Here we look for the pressure at which the band gap of InB7N8 (Amm2) equals 3.154 eV, within 0.004 eV, based on PBE0@PBE calculations in GPAW. Before these calculations, all structures had been relaxed with rev-vdW-DF2. Runs are available only at the following settings: 0, 1, 2 and 4 GPa.

The first run, at 0 GPa, gives 3.075 eV. A first run at the edge of the range gave too low a value. There is nothing further out to try, so the search moves inward to 2 GPa, which yields 3.151 eV. That falls within the tolerance, which completes the search in two runs.